This entry seeks the biaxial strain in the (100) plane at which NbBr4 (C2/m) has a density of 4.674 g/cm³. A deviation of 0.010 g/cm³ is accepted. The runs use rev-vdW-DF2 in Quantum ESPRESSO. The permitted settings are 0, +1.5, +3 and +4.5 %. Runs at other settings are not possible.

The search starts at +3 %. The value there is 4.607 g/cm³. The value so far is too low. It is known that stretching a crystal usually lowers its density. The next setting is chosen on the side this points to. That setting is +1.5 %. It gives 4.671 g/cm³. This value counts as a match for the target of 4.674 g/cm³. The search ends here.